## Finding the pressure that gives SF6 (Im-3m) a wanted minimum direct gap

For SF6 (Im-3m), we look for the pressure that brings the minimum direct gap to 7.23 eV, within 0.02 eV. Each setting is calculated with r2SCAN+D3(BJ), using VASP. The available settings are 0, 2, 4, 6 and 8 GPa. Runs at other values are not possible.

Starting at 0 GPa, the value comes out as 7.04 eV. Next run: 2 GPa, which gives 7.07 eV. It was chosen because the first run used a setting at one end of the range and gave too low a value, so all remaining candidates lie on one side. The value came closer but is still short of the target, so we continue to 4 GPa and get 7.13 eV. The linear estimate from the last two runs is about 7.3 GPa. The nearest setting that can be used is 8 GPa. It gives 7.28 eV. A straight line through the last two runs reaches the target at about 6.7 GPa. The nearest available setting is 6 GPa, which gives 7.20 eV. The best that the available settings offer is 6 GPa, with 7.20 eV, and that is still outside the tolerance. The target 7.23 eV lies between the results for the neighbouring settings 6 GPa and 8 GPa. A straight line through those two results crosses the target at about 6.8 GPa.

The runs made so far are gathered in the following table, in order.

<table>
<tr><th>pressure (GPa)</th><th>minimum direct gap (eV)</th></tr>
<tr><td>0</td><td>7.04</td></tr>
<tr><td>2</td><td>7.07</td></tr>
<tr><td>4</td><td>7.13</td></tr>
<tr><td>8</td><td>7.28</td></tr>
<tr><td>6</td><td>7.20</td></tr>
</table>